Among 9 point defects in crystals that contain indium, one with a maximum gap near the Fermi level of 0.52 eV, within 0.04 eV, was sought. Candidates were calculated one after another with r2SCAN+D3(BJ) in the unnamed code. Each candidate's distance to the site's neighbours, as obtained in earlier calculations, is given in the following table.

```
candidate     crystal structure                      defect  mean distance to neighbours (Å)
In2Ag2Se3S                   C2  Cl-doped, cell of 32 atoms                            2.795
GaInO3                      R3c                    12.5% Zn                            2.083
Zn2In2S5                    R3m  Cd-doped, cell of 36 atoms                            2.503
ScAlGa2In2N6                 Cm   C-doped, cell of 36 atoms                            2.142
GaInAs2                     R3m  Cd-doped, cell of 28 atoms                            2.626
AlIn3N4                      Pm  Zn-doped, cell of 32 atoms                            2.076
Y3Al2GaIn2N8                 Cm  Ti-doped, cell of 32 atoms                            2.174
InGaZnO4                    R3m   P-doped, cell of 28 atoms                            2.387
InCuO2                     R-3m                     3.12% S                            1.992
```

Earlier data on point defects in crystals that contain indium linked a larger distance to the site's neighbours with a smaller maximum gap near the Fermi level in most cases. This relation, limited to point defects in crystals that contain indium, directed the search.

First, Cd-doped Zn2In2S5 was calculated. Its maximum gap near the Fermi level came out as 0.42 eV.

Since the value fell short of the target, P-doped InGaZnO4 was chosen for its smaller distance to the site's neighbours of 2.387 Å. Its result was 0.49 eV.

The match was found here, after two runs.